To find at which pressure the lattice parameter c of HfTi2NbN4 (Pmm2) comes to 6.1734 Å, within 0.0020 Å, we ran calculations with PBE in VASP. Runs are possible at 0, 1.5, 3, 4.5 and 6 GPa and at no other setting.

We start at 0 GPa, which gives 6.1955 Å.

The value so far is too high. Since pressure usually shortens the lattice parameters, the next run moves to 1.5 GPa, which gives 6.1845 Å.

A straight line through the last two runs reaches the target at about 3.0 GPa. The nearest available setting is 3 GPa, which gives 6.1737 Å.

The value falls within the tolerance of the target, which completes the search in three runs.